Calculations with PET-OMat-S in UPET are used to find at which biaxial strain in the (110) plane the density of Zr3HfC4 (Pm-3m) comes to 8.185 g/cm³, within 0.030 g/cm³. Only the settings -2.4, -1.2, 0, +1.2 and +2.4 % can be used.

At 0 %, the first run gives 8.035 g/cm³. The current result is too low. It is known that stretching a crystal usually lowers its density. This points to -2.4 %, which gives 8.323 g/cm³. From a straight line through the last two points, the target lies at about -1.3 %. The run at -1.2 % gives 8.175 g/cm³. This lies within the tolerance. The search stops here, after three runs.